We want the biaxial strain in the (001) plane at which CaSi (Cmcm) has a volume per atom of 23.30 Å³, to within 0.04 Å³. The runs below use PBEsol in the unnamed code. Only the settings -0.8, 0, +0.8 and +1.6 % can be used here, so any value in between has to be judged from these runs.

Starting at 0 %, we obtain 23.02 Å³.

The current value is too low, and stretching a crystal usually gives it more volume. This points to +1.6 % as the next setting. The run gives 23.60 Å³.

A linear estimate from the last two runs puts the target near +0.77 %. We run at +0.8 %, the closest available setting, and get 23.31 Å³.

That result is close enough to the target, and the search ends.